Suppose we need an elastic constant C13 of 45.58 GPa, within 5.00 GPa, and have 10 crystals of space group I4/mmm to choose from. Using LDA in CP2K 2026.2, we calculate the elastic constant C13 of one candidate after another.

Here is the volume per atom of each candidate, as found in earlier calculations.

```
candidate  volume per atom (Å³)
Ca4Bi2O                   24.86
Ca4P2O                    20.72
In                        24.80
SnPb2SeS2                 24.80
YSc2GaN4                  11.41
Ca4Sb2O                   24.06
Bi2SeO2                   18.14
Pb3SeS2                   25.34
VCo2Si2                   11.73
Ge3Te2S                   23.29
```

We can use a trend from earlier results: in crystals of space group I4/mmm, a larger volume per atom usually comes with a lower elastic constant C13.

1. First comes YSc2GaN4: 142.84 GPa.
2. That is too high, so the next crystal should have a larger volume per atom: Ca4P2O, with 20.72 Å³. It gives 32.89 GPa.
3. From the last two results, a linear estimate gives a volume per atom of about 19.65 Å³. We take Bi2SeO2, the nearest remaining crystal at 18.14 Å³, and get 50.55 GPa.

That is close enough to the target of 45.58 GPa, so this crystal is the answer.